## Searching point defects in crystals that contain nitrogen for one with the wanted change in volume per atom

Here is the search for a change in volume per atom of 11.41 %, within 0.50 %, among 13 point defects in crystals that contain nitrogen. The change in volume per atom was calculated for one candidate at a time, with SevenNet-0 in SevenNet.

Here are the distances to the site's neighbours of the candidates, as known from previous calculations:

```
candidate   crystal structure                      defect  mean distance to neighbours (Å)
GaN               zinc blende  Si-doped, cell of 32 atoms                            1.799
AlGaIn5N7                 R3m  As-doped, cell of 42 atoms                            2.564
Zr2HfTi2N5             I4/mmm                      20% Cl                            2.821
ZnSnN2                    R3m   S-doped, cell of 28 atoms                            2.455
Al3AsPN                  P3m1  Se-doped, cell of 48 atoms                            2.530
Sc4InN5                  C2/m   C-doped, cell of 30 atoms                            2.291
ZrN                 rock salt   P-doped, cell of 32 atoms                            2.456
Hf3CN2                   P2/m   B-doped, cell of 24 atoms                            2.317
MgSnN2                  P-6m2   O-doped, cell of 32 atoms                            2.231
NbN                   WC type   V-doped, cell of 36 atoms                            2.220
SiGe5N8                    Pm  Sb-doped, cell of 28 atoms                            2.016
Ga5InN6                  P3m1   O-doped, cell of 36 atoms                            2.083
MgTiN2                   Pnma   O-doped, cell of 32 atoms                            2.134
```

Among point defects in crystals that contain nitrogen, a larger distance to the site's neighbours usually goes with a larger change in volume per atom, at least in earlier results. That steered which candidates I picked.

1. The first candidate was Zr2HfTi2N5 with 20% Cl, with a change in volume per atom of 15.17 %.
2. Being above the target, this pointed towards a smaller distance to the site's neighbours, so I took Se-doped Al3AsPN next, with a distance to the site's neighbours of 2.530 Å, and got 0.20 %.
3. That is too low, so the next candidate had a larger distance to the site's neighbours: As-doped AlGaIn5N7, at 2.564 Å. It gave 3.19 %.

No luck, I'm sorry to say. The search is done, and whilst the results and the guiding rule suggest a distance to the site's neighbours somewhere from 2.564 Å to 2.821 Å, there isn't an untried candidate within those bounds. Of everything tested, Zr2HfTi2N5 with 20% Cl came nearest, at 15.17 %.